# Finding the pressure that gives Ag (fcc) a chosen density

For Ag (fcc), we search for the pressure at which the density equals 10.69 g/cm³ within 0.04 g/cm³. All runs use MACE-MPA-0 in MACE. Only 0, 2.5, 5 and 7.5 GPa are available as settings for the runs.

A first run at 2.5 GPa returns 10.22 g/cm³.

The current result is too low. We use the fact that pressure raises the density and choose 7.5 GPa as the next setting. This run gives 10.69 g/cm³.

With this run the target 10.69 g/cm³ is met within the tolerance. The search is complete after two runs.